The question here is which strain along [001] under uniaxial stress gives Ti4Ta3VC8 (C2/m) a density of 8.66 g/cm³, to within 0.01 g/cm³. Calculations with PBE, run in GPAW 26.7.0, are used to answer it. The possible settings for a run are limited to -2.4, -1.2, 0, +1.2 and +2.4 %, so the answer has to be found among these values.

A first calculation at 0 % returns 8.73 g/cm³.

Because stretching a crystal usually lowers its density, a result that is too high tells us which side to search next. The protocol takes +1.2 % and obtains 8.67 g/cm³.

The result lies close enough to the target of 8.66 g/cm³, and the search stops after two runs.